We looked for a shear modulus of 43 GPa, within 2 GPa, among 12 crystals of space group R-3. One candidate at a time was calculated with PET-OMAD-S in UPET 0.3.1.

Previous calculations give the mean nearest-neighbour distance of all candidates. They are summarised in the table that follows.

| candidate | mean nearest-neighbour distance (Å) |
|---|---|
| Mg6WSO12 | 1.86 |
| CuAg4AuSn6 | 2.73 |
| CaCdC2O6 | 1.50 |
| CaMgGe2O6 | 1.94 |
| MgSiS3 | 2.34 |
| CuAg5Sn6 | 2.72 |
| NaSbO3 | 2.07 |
| MgTiSe3 | 2.56 |
| MgPdF6 | 1.93 |
| Li2TaNbO6 | 1.98 |
| MgGeSe3 | 2.56 |
| ZnGeO3 | 1.90 |

Earlier results for crystals of space group R-3 show that those with a larger mean nearest-neighbour distance mostly have a lower shear modulus. This trend guides the choice of candidates.

CaMgGe2O6 was calculated first and gave a shear modulus of 66 GPa.

The last result exceeded the target. We therefore moved to a larger mean nearest-neighbour distance and calculated MgSiS3 (2.34 Å), obtaining 44 GPa.

It is therefore the crystal that was looked for. The search required two runs.